For In2Cu3Ag3 (Pmm2), the share of Cu replaced by Au is varied until the density comes to 13.1 g/cm³ within 0.2 g/cm³. Runs use GPAW with PBEsol. The available settings are 0, 33.3, 66.7 and 100 %. Runs at other settings are not possible.

At 33.3 %, the first calculation gives 10.7 g/cm³. This is too low, and one run does not show which way to go, so a second run is made at 0 %. It gives 9.4 g/cm³. A straight line through the last two runs reaches the target at about 95 %. The nearest available setting, 100 %, gives 13.1 g/cm³. That is close enough to 13.1 g/cm³, and no further runs are made.